## Search over share of Hf replaced by Zr for a target lattice parameter b in Hf3N2 (R-3m)

At what share of Hf replaced by Zr does the lattice parameter b of Hf3N2 (R-3m) come to 3.218 Å, within 0.004 Å? To answer this, we ran calculations with PET-MAD-S 1.6 in UPET at a sequence of settings. The calculations could only be carried out at 0, 16.7, 66.7, 83.3 and 100 %, so the answer has to be read from these settings.

The search opened with a run at 83.3 %, which gave 3.291 Å. Since the value was above the target and one run alone gave no indication of direction, we tried 16.7 % next and obtained 3.220 Å. Since this is within the tolerance, the search was complete.